**The minimum direct gap of BaTiO3 (P4mm) and the strain along [110] under uniaxial stress needed to reach a given value**

Using G0W0@PBE in ABINIT, we search for the strain along [110] under uniaxial stress at which the minimum direct gap of BaTiO3 (P4mm) equals 3.80 eV to within 0.01 eV. All crystal structures had first been relaxed with PBEsol, and the calculations were then carried out on those structures. We should keep in mind that runs are possible only at -2.4, -1.2, 0, +1.2 and +2.4 %.

Our first run is made at +1.2 % and returns 3.58 eV. The value is below the target, but from one run alone we cannot tell in which direction to go. A second run at +2.4 % gives 3.43 eV. By a linear estimate from the last two runs, the target should lie at about -0.6 %. The run at 0 %, the nearest setting available, gives 3.72 eV. If we draw a straight line through the last two results, it meets the target at roughly -0.7 %. We therefore run at -1.2 %, the closest setting available, and obtain 3.76 eV. Fitting a straight line to the last two points, we expect the target at about -2.4 %, so the next run is at -2.4 %, the nearest available setting. It yields 3.79 eV. The result therefore lies close enough to the target of 3.80 eV, and we stop after five runs.

To summarise the procedure, the table lists every run described so far, in the sequence in which it was performed.

| strain (%) | minimum direct gap (eV) |
|---|---|
| 1.2 | 3.58 |
| 2.4 | 3.43 |
| 0 | 3.72 |
| -1.2 | 3.76 |
| -2.4 | 3.79 |